To find the pressure at which the mean nearest-neighbour distance of Ta3Al3C5 (P6_3/mmc) is 2.069 Å, within 0.002 Å, I ran a series of calculations with PBEsol in VASP. The settings open to us are 0, 5, 10, 15 and 20 GPa, and no other values can be run.

To begin with I tried 15 GPa, which gave 2.047 Å. The value so far was too low, and since pressure usually brings the atoms closer together, the next setting had to lie on the side that corrects this. I chose 5 GPa, which gave 2.068 Å. Since this lies within the tolerance, the search was complete after two runs.